### Dependence of the band gap of Cs2PtC2 (P-3m1) on share of Cs replaced by K

A target band gap of 0.924 eV for Cs2PtC2 (P-3m1), within 0.020 eV, is approached by varying the share of Cs replaced by K, with each run computed using PBE in the unnamed plane-wave code. Runs could be performed at 0, 25, 50, 75 and 100 % only.

An initial run at 50 % yields 1.155 eV. A value above the target is obtained, so a second point is required to establish the trend. At 25 %, 1.175 eV results. The last step went in the wrong direction, so 100 %, on the other side, is tried next, giving 0.938 eV. With this value, the target of 0.924 eV is reached within the tolerance after three runs, and the search was stopped.